Crystals that contain tantalum: selection by density of states near the Fermi level

Calculations with PBEsol in GPAW are made for one candidate after another, to find which of 9 crystals that contain tantalum has a density of states near the Fermi level of 0.28 states/eV per atom within 0.02 states/eV per atom.

The following table lists the mean atomic mass of each candidate, which is already known.

| candidate | structure | mean atomic mass (u) |
|---|---|---|
| ScTaIn2As2 | F222 | 100.90 |
| ZrTaGe2 | Pmmm | 104.36 |
| Ba2TaVO6 | P4/mmm | 60.25 |
| NaTaP2 | R-3m | 66.47 |
| Ta2IrW | P4/mmm | 184.49 |
| TaNbAsP | Imm2 | 94.94 |
| ZrTa2Si3 | P-3m1 | 89.56 |
| Ta2CoCu | Amm2 | 121.09 |
| Ta3CrCN3 | Pm | 81.11 |

Earlier results for crystals that contain tantalum show that those with a higher mean atomic mass mostly have a higher density of states near the Fermi level. This guides the choice of candidates.

Starting with NaTaP2, the result is 0.35 states/eV per atom. As the value is above the target, Ba2TaVO6 is tried next, having a lower mean atomic mass (60.25 u). It yields 0.28 states/eV per atom. This lies within the tolerance of the target, and the crystal is the one looked for. The search ends after two runs.